Finding the strain along the line at right angles to a shortest lattice vector under uniaxial stress that gives CrClO (single layer) a chosen ionisation energy

Let us ask at what strain along the line at right angles to a shortest lattice vector under uniaxial stress the ionisation energy of CrClO (single layer) equals 5.509 eV, allowing a tolerance of 0.007 eV. The answer comes from calculations with PBEsol, made in Quantum ESPRESSO 7.5. We are restricted to the settings -1, -0.5, 0, +0.5 and +1 %, since these are the only ones for which calculations can be run.

Starting at +1 %, we find 5.617 eV. The first run used a setting at one end of the available range, and its value came out too high. Only the settings on one side of it therefore remain, and the next is +0.5 %, which gives 5.584 eV. A straight line through the last two runs reaches the target at about -0.64 %. The nearest setting available is -0.5 %, which gives 5.513 eV. At -0.5 % we obtain 5.513 eV, which meets the target of 5.509 eV. The search took three runs.